Calculations with PBEsol in VASP 6.6.1, made one candidate at a time, are used to find which of 12 crystals that contain niobium reaches a formation energy of −1.60 eV/atom, within 0.10 eV/atom.

The table that follows sets out the mean nearest-neighbour distance for each candidate, taken from earlier calculations.

| candidate | structure | mean nearest-neighbour distance (Å) |
|---|---|---|
| BaNbFe2O6 | R3 | 2.021 |
| TiNbN | P3m1 | 2.104 |
| BaNaTiNbO6 | F-43m | 2.136 |
| NbWMo2Ge8 | Pmmm | 2.685 |
| K6NbSbSe8 | R3 | 2.758 |
| Nb3Rh | Pm-3n | 2.628 |
| Li4NbCo3O8 | R-3m | 2.024 |
| HfNbN2 | C2 | 2.179 |
| Zr3Nb2WN6 | Cmmm | 2.215 |
| LaScNb2O8 | I-4 | 1.951 |
| Sr5Ta2Nb2O15 | P-3m1 | 2.052 |
| Nb2SnC | P6_3/mmc | 2.379 |

Earlier results for crystals that contain niobium show that those with a larger mean nearest-neighbour distance mostly have a higher formation energy as well, which helps to guide the choice.

We start with BaNbFe2O6, which gives −2.09 eV/atom. The last result is too low. Going to a larger mean nearest-neighbour distance means BaNaTiNbO6, with 2.136 Å, and its result is −2.92 eV/atom. Contrary to the rule of thumb, BaNaTiNbO6 takes us further from the target, a reminder that the mean nearest-neighbour distance is not the whole story. We carry on. Since the value is below the target, a crystal with a larger mean nearest-neighbour distance comes next. Nb2SnC, whose mean nearest-neighbour distance is 2.379 Å, yields −0.54 eV/atom. Joining the last two results with a straight line gives a mean nearest-neighbour distance of about 2.271 Å for the target, and among the remaining crystals Zr3Nb2WN6 (2.215 Å) lies nearest. Its result is −1.37 eV/atom. A straight line through the last two points suggests a mean nearest-neighbour distance near 2.170 Å. Of those left, HfNbN2 (2.179 Å) comes closest, and yields −1.62 eV/atom. That settles it: this is the crystal that meets the target of −1.60 eV/atom.